# Screening crystals of two elements for a target effective hole mass

Candidates come from a set of 9 crystals of two elements, and LDA calculations in SIESTA give the effective hole mass of each in turn until one reaches 0.574 mₑ, within 0.060 mₑ. From earlier calculations, the minimum direct gap of every candidate is already known:

```
candidate  structure  minimum direct gap (eV)
CdS           P6_3mc                    1.180
CO2            I-4m2                    7.966
ZnSe             R3m                    1.377
WO3           P6/mmm                    1.250
Si6Ge            R3m                    1.250
Si3As4         P-43m                    0.555
GaSe             R3m                    0.709
Si5Sn3         P-43m                    0.545
SiC             P3m1                    2.819
```

Earlier results for crystals of two elements show that those with a larger minimum direct gap mostly have a larger effective hole mass. This guides the choice of the next candidate.

For the first candidate, Si3As4, the calculation yields an effective hole mass of 0.319 mₑ.

Since the value is too low, the next choice is ZnSe, with a larger minimum direct gap of 1.377 eV. The calculation returns 0.236 mₑ.

The result for ZnSe moves away from the target, against the rule of thumb, so the minimum direct gap does not decide the outcome alone. The search continues. To bring the result up toward the target, we choose a larger minimum direct gap: SiC with 2.819 eV, giving 0.591 mₑ.

This meets the target of 0.574 mₑ, and the search stops after three runs.